**Matching a required ionisation energy within films with (001) faces**

Which of 12 films with (001) faces has an ionisation energy of 6.571 eV, to within 0.080 eV? Each candidate is calculated in turn with LDA in VASP 6.6.1. All structures used here had previously been relaxed with PBEsol.

Previously calculated values of the band gap are as follows for each candidate.

| candidate | crystal structure | film | band gap (eV) |
|---|---|---|---|
| Al2O3(001) | C2/m | 10.9 Å | 2.743 |
| Ti3SO5(001) | – | 14 Å, S at the surface | 1.851 |
| Ca3Mo3S4O8(001) | – | 8 Å, S at the surface | 1.602 |
| SnPbF4(001) | – | 8 Å, Sn at the surface | 3.712 |
| SiO2(001) | P4_12_12 | 7.0 Å | 3.476 |
| CaMgSi(001) | Pnma | 4.1 Å | 0.428 |
| Na3AsS4(001) | I-43m | 17.5 Å | 1.487 |
| TiO2(001) | I4_1/amd | 11.9 Å | 1.299 |
| HfO2(001) | rutile | 11.2 Å | 3.401 |
| ZrSiO4(001) | I4_1/a | 7.8 Å | 4.139 |
| MgTa2O6(001) | P4_2/mnm | 9.2 Å | 2.490 |
| Ti3SeO5(001) | – | 14 Å, Se at the surface | 1.486 |

Earlier results for films with (001) faces show that those with a larger band gap mostly have a higher ionisation energy, which guides the choice of candidate.

1. First, Ca3Mo3S4O8(001) is calculated: 6.676 eV.
2. The result exceeds the target, so a crystal with a smaller band gap is needed. Ti3SeO5(001), with 1.486 eV, gives 6.824 eV.
3. Ti3SeO5(001) goes against the expected trend, moving the result away from the target. Other factors besides the band gap must matter. As the result is too high, the search moves to a smaller band gap, choosing TiO2(001) (1.299 eV). This gives 6.525 eV.

This crystal is therefore the one that was looked for, and no further candidates need checking.